### Finding a crystal with the wanted effective electron mass among crystals of three elements

I was looking for one among 12 crystals of three elements with an effective electron mass of 0.44 mₑ, to within 0.04 mₑ. Each candidate was calculated in turn in VASP using RPBE.

The table below lists the band gap of each candidate, taken from earlier calculations.

| candidate | structure | band gap (eV) |
|---|---|---|
| WSnO5 | Pmc2_1 | 0.8 |
| Sc2SeO2 | I4/mmm | 1.2 |
| Ge2N2O | Cmc2_1 | 2.2 |
| Ge2SnO6 | C222 | 2.3 |
| AlBP2 | P3m1 | 0.6 |
| Sc3In2N5 | I4/mmm | 0.5 |
| SnC2O6 | C222 | 2.0 |
| Zn2TeSe | P3m1 | 0.5 |
| Si22GeSn | P1 | 0.6 |
| YTlS2 | R-3m | 1.6 |
| TaGaC2 | P6_3mc | 0.7 |
| LiNbO3 | R3c | 3.4 |

Earlier results for crystals of three elements showed that those with a larger band gap mostly had a larger effective electron mass, so I used that to guide the choice.

My first pick was Sc3In2N5, with a result of 0.29 mₑ.

Since the value was too low, I went for TaGaC2, with a larger band gap of 0.7 eV. It came out at 0.43 mₑ.

That was within the tolerance of the target, so this crystal was the one I was looking for.